Among 9 crystals that contain cobalt, a crystal is sought whose Debye temperature lies within 5 K of 421 K. The Debye temperature is obtained candidate by candidate from PET-OMat-S calculations in UPET. The table below records the mean nearest-neighbour distance of the candidates, taken from earlier calculations.

| candidate | mean nearest-neighbour distance (Å) |
|---|---|
| CoSi2 (I4/mmm) | 2.365 |
| FeCo3 (C2/m) | 2.478 |
| CdCoIrSi (P4mm) | 2.521 |
| Co2Ni3Cu2 (Cm) | 2.460 |
| CoNiB2 (P2_1/m) | 1.949 |
| CoCu3Ag (I4mm) | 2.546 |
| Al3Co3CuPt (P4mm) | 2.480 |
| Al3CoPtIr (P4mm) | 2.561 |
| Hf2CoNiSi2 (R3m) | 2.488 |

The choice among the candidates draws on earlier results for crystals that contain cobalt, in which those with a larger mean nearest-neighbour distance mostly have a lower Debye temperature.

The first candidate is FeCo3, whose Debye temperature comes out as 440 K. Because the result is too high, a candidate with a larger mean nearest-neighbour distance followed, namely CdCoIrSi with 2.521 Å. The calculated value is 347 K. The last two results, taken on a straight line, point to a mean nearest-neighbour distance of approximately 2.487 Å. This is best matched among the remaining crystals by Hf2CoNiSi2, with 2.488 Å. The result was 375 K. Because the result is too low, a candidate with a smaller mean nearest-neighbour distance followed, namely Al3Co3CuPt with 2.480 Å. The calculated value is 432 K. The search is complete, and it has not produced a match. Taking the results to date and the guiding rule into account, the mean nearest-neighbour distance of the wanted crystal should be between 2.480 Å and 2.488 Å. The untried candidates do not include any with a value in that interval. The closest result obtained was 432 K, for Al3Co3CuPt.